**The pressure needed for a set band gap of KTcO4 (I4_1/a)**

Search over pressure for KTcO4 (I4_1/a), target band gap 4.494 eV within 0.020 eV, using HSE06 in the unnamed code. All structures had been relaxed with PBE before these calculations. The settings are limited to 0, 3, 6, 9 and 12 GPa.

Run 1, at 0 GPa, gives 4.736 eV. Since the first run already sat at an end of the range and came out too high, the search can only move the other way. 3 GPa gives 4.630 eV. A straight line through the last two results points to about 6.8 GPa. 6 GPa is the nearest setting and gives 4.549 eV. The last two points, joined by a straight line, give about 8.0 GPa. Closest available is 9 GPa, giving 4.484 eV. The target of 4.494 eV is met within tolerance, so the search stops here.